**Finding the strain along [1-100] under uniaxial stress that gives SiC (R3m) a chosen minimum direct gap**

This section finds the strain along [1-100] under uniaxial stress at which the minimum direct gap of SiC (R3m) comes to 2.79 eV, within 0.01 eV, using calculations with PBEsol in VASP. Calculations are available only at 0, +1.5, +3 and +4.5 %.

The calculation at 0 %, the first in the series, gives 2.84 eV.
At the first setting, which lies at the edge of the range, the value was too high. The search continues on the only side left, with +1.5 %, and the result is 2.79 eV.
Since the value is now within the tolerance, no further runs are needed. The search took two runs in all.